This section finds the biaxial strain in the (0001) plane that gives LuGa2InO6 (P-3m1) a volume per atom of 11.842 Å³. The tolerance is 0.020 Å³. PBE+D3 calculations in CP2K 2026.2 are used. The choice of setting is limited to -3, -2, -1 and 0 %.

The search begins at 0 %, which gives 12.095 Å³.
The last result is too high, and stretching a crystal usually gives it more volume. The next setting is −2 %. It yields 11.854 Å³.
The target is met within the tolerance, and the search is complete.